## Searching crystals of space group C2/c for a target minimum direct gap

Which of 10 crystals of space group C2/c has a minimum direct gap of 0.85 eV, within 0.10 eV? The minimum direct gap is calculated for one candidate at a time with PBEsol+D3(BJ) in GPAW. A relaxation with r2SCAN preceded these calculations and fixed the structures.

Each candidate's mean atomic mass is already available, as listed here.

```
candidate,mean atomic mass (u)
CaCdSi2O6,30.5
CaMgSi2O6,21.7
ZnSi2SnO6,33.6
SrTe2C2N2,56.4
NaSbS2,52.2
Cu2PbO2,73.3
CaZnSi2O6,25.8
NaMgBO3,17.7
SrC2S2N2,29.1
NaCdBO3,32.4
```

Within crystals of space group C2/c, earlier results link a higher mean atomic mass to a smaller minimum direct gap in most cases. This points the search to the next candidate.

First comes NaMgBO3, whose minimum direct gap is 3.83 eV. To lower the result, we choose NaSbS2, whose mean atomic mass of 52.2 u is higher. The calculation gives 0.91 eV. With a value this close to the target of 0.85 eV, this crystal is the answer, found after two runs.